In this example we search for a value of the biaxial strain in the (0001) plane. At that value, the density of InSbSe3 (R3m) should be 6.083 g/cm³, give or take 0.009 g/cm³. We use r2SCAN+D3(BJ) in the unnamed plane-wave code for every run. Only the following settings can be chosen for a run: -1.5, -0.75, 0, +0.75 and +1.5 %.

Let us start with 0 %. The result is 5.989 g/cm³.

The current value is too low. Here the physics helps, since stretching a crystal usually lowers its density. The next setting is therefore -0.75 %. It gives 6.036 g/cm³.

The last two runs define a straight line. That line hits the target near -1.50 %. We run at -1.5 %, the nearest setting, and obtain 6.084 g/cm³.

The result is close enough to the target of 6.083 g/cm³. We can stop the search now.

For reference, the following table collects all the runs in the order we made them.

| strain (%) | density (g/cm³) |
|---|---|
| 0 | 5.989 |
| -0.75 | 6.036 |
| -1.5 | 6.084 |